Which of 17 crystals that contain tin has a transverse speed of sound of 4.2 km/s, within 0.1 km/s? The transverse speed of sound is calculated with PBE in the unnamed code, one candidate at a time.

Earlier calculations give the volume per atom of each candidate:

```
candidate      structure  volume per atom (Å³)
CdSnP2             I-42d                 26.19
Zn4SiGeSn2O12         R3                 10.49
BaSnSeO2          P4/mmm                 20.00
SiGeSnO6              P1                 15.23
Sn3Pb3Te5S          Pmmm                 32.90
Ge3SnF8               C2                 18.93
CaSn2PbO6         P4/mmm                 13.71
BaSnTeO2          P4/mmm                 22.93
SiGeSn2O8           Immm                 10.66
HfGe2SnO8             Cm                 12.54
Sn2SeS              R-3m                 26.33
Mg3ZnSn2O8          R-3m                 11.74
SiGe2SnO8             Pm                  9.97
Ba2SrZr2SnO9        Cmmm                 14.70
SiGe3Sn3C            R3m                 23.92
CuSn4               Ccce                 24.70
SnP            rock salt                 21.85
```

The choice of candidate rests on a trend from earlier results for crystals that contain tin. Those with a larger volume per atom mostly show a lower transverse speed of sound.

The calculation for SiGe3Sn3C, the first candidate, gives 2.4 km/s.

Below the target: the next choice is SiGeSn2O8, with a smaller volume per atom of 10.66 Å³, giving 4.2 km/s.

This crystal is the one sought, and the search ends.